# Searching crystals that contain sodium for a target effective electron mass

Goal: find, among 9 crystals that contain sodium, a crystal whose effective electron mass is 0.185 mₑ within 0.030 mₑ. Calculations use PBEsol in GPAW 26.7.0, one candidate at a time.

Previous calculations give these minimum direct gaps for the candidates.

```
candidate,structure,minimum direct gap (eV)
NaInO2,I-42d,1.4
Na4SiCS6,C2,1.7
NaCuCl2,R-3m,1.5
K3NaSe2O6,P-3,4.6
NaLaMg4Bi4,P2/m,0.5
Na5InS4,P2_1/m,2.0
CsNaPb2Cl6,P4/mmm,1.8
NaBrF2,R-3m,3.0
NaAgCl2,R-3m,2.5
```

Guiding the choice: in earlier results for crystals that contain sodium, those with a larger minimum direct gap mostly had a larger effective electron mass.

1. A first calculation on NaInO2 returns 0.296 mₑ.
2. Above target, so the next pick is NaLaMg4Bi4, whose minimum direct gap, 0.5 eV, is smaller. Result: 0.202 mₑ.

This is the crystal we were looking for, so the search stops here.